The question was at which biaxial strain in the (0001) plane the in-plane stress of ZrHfN2 (P-6m2) comes to -4.5 GPa, within 1.0 GPa. We answered it with LDA calculations in Quantum ESPRESSO. The accessible settings are restricted to -1.6, -0.8, +0.8 and +1.6 %.

We started at -1.6 % and obtained -10.5 GPa. So far the result is too low. It is known that more stretching needs more tensile stress. The search therefore moves to +0.8 %. There the value is 5.1 GPa. From the last two runs, a linear estimate puts the target at about -0.68 %. The run at the nearest setting, -0.8 %, yielded -5.2 GPa. This lies within the tolerance of the target value. No further runs are needed.